For AlN (rock salt), we look for the biaxial strain in the (110) plane that gives a maximum zone-centre phonon frequency without LO shift of 504.2 cm⁻¹, to within 9.0 cm⁻¹. Each run is a PBE calculation in VASP. The choice is restricted to -4.5, -3, -1.5 and 0 %, since these are the only settings at which a run can be made.

The first run, at 0 %, gives 441.8 cm⁻¹. An extreme setting was used first, and it produced a value below what we want. The search can only go one way from there. The next run, with −1.5 %, gives 502.1 cm⁻¹. That is close enough to the target of 504.2 cm⁻¹, so we stop.